The aim is to find the pressure at which Ga2In2Se3S (P3m1) attains a volume per atom of 24.634 Å³ (tolerance 0.070 Å³). Calculations with r2SCAN+D3(BJ) in GPAW 26.7.0 are used to answer this. Only the settings 0, 0.5, 1 and 2 GPa are accessible to the calculations.

A first calculation is made at 0 GPa, with the result 26.103 Å³. At this stage the result is too high. It is known that pressure lowers the volume per atom. The search therefore moves to 1 GPa, where the value is 25.286 Å³. A linear estimate from the last two results places the target near 1.80 GPa. At 2 GPa, the closest setting available, the value is 24.667 Å³. The value is sufficiently close to the target of 24.634 Å³, and the search is complete after three runs.